Problem: from 9 crystals of three elements, find a crystal with an effective electron mass of 0.094 mₑ (tolerance 0.020 mₑ). The effective electron mass is computed with r2SCAN+D3(BJ) in VASP for one candidate at a time. The minimum direct gap of each candidate is known from earlier calculations and is listed below.

| candidate | structure | minimum direct gap (eV) |
|---|---|---|
| Sr2AuP | Heusler | 1.25 |
| ZnSn7O8 | Pmm2 | 1.58 |
| Ga3InSe4 | Cm | 1.16 |
| Si3GeS8 | I-42m | 1.83 |
| GaIn3Te4 | P3m1 | 0.57 |
| AsPTe3 | C2/m | 0.63 |
| GaAlAs2 | Cm | 1.50 |
| GaInS3 | P6_3/mmc | 0.43 |
| Sb2TeS2 | I4_1md | 1.69 |

The choice is guided by a trend seen in earlier results for crystals of three elements: where the minimum direct gap is larger, the effective electron mass is mostly larger. The calculation for GaAlAs2, the first candidate, gives an effective electron mass of 0.138 mₑ. The last value is too high. Choosing a smaller minimum direct gap leads to Ga3InSe4, with a minimum direct gap of 1.16 eV, which gives 0.137 mₑ. The result is above the target. The next candidate should have a smaller minimum direct gap, and AsPTe3 (minimum direct gap 0.63 eV) gives 0.133 mₑ. The value is too high. Moving to a smaller minimum direct gap, we calculate GaIn3Te4, whose minimum direct gap is 0.57 eV, and obtain 0.107 mₑ. This crystal is the one sought, and the search ends.